### Determination of the biaxial strain in the (010) plane that sets the density of NiPdGe2 (Pmn2_1)

At which biaxial strain in the (010) plane does the density of NiPdGe2 (Pmn2_1) come to 8.56 g/cm³, to within 0.01 g/cm³? Calculations with PBE in Quantum ESPRESSO 7.5 are used to find out. Permitted settings for the runs: -2.4, -1.6, -0.8 and 0 %.

The first run, at 0 %, gives 8.46 g/cm³. Given that the present value is too low and that stretching a crystal usually lowers its density, the appropriate next setting is −0.8 %. It gives 8.52 g/cm³. A straight line through the last two points meets the target at about −1.33 %, so the next run is at −1.6 %, the nearest available setting. It gives 8.56 g/cm³. The result is within the tolerance, so no further runs are needed. Total: three runs.